Finding the pressure that gives Hg4SiPbP4 (Amm2) the wanted change in volume per atom

For Hg4SiPbP4 (Amm2), I'm looking for the pressure that gives a change in volume per atom of -15.444 % ± 0.500 %, using PBEsol in VASP 6.6.1. For this check, the available settings are 1, 2, 3 and 4 GPa, so the answer has to come from one of those.

At 2 GPa the result is -9.511 %. That's too high, and one run doesn't show which way to go, so the next is at 1 GPa. It gives -2.550 %. A straight line through the last two runs reaches the target at about 2.9 GPa. The nearest available setting is 3 GPa, which gives -15.424 %. That meets the target of -15.444 % within the tolerance. The search is finished.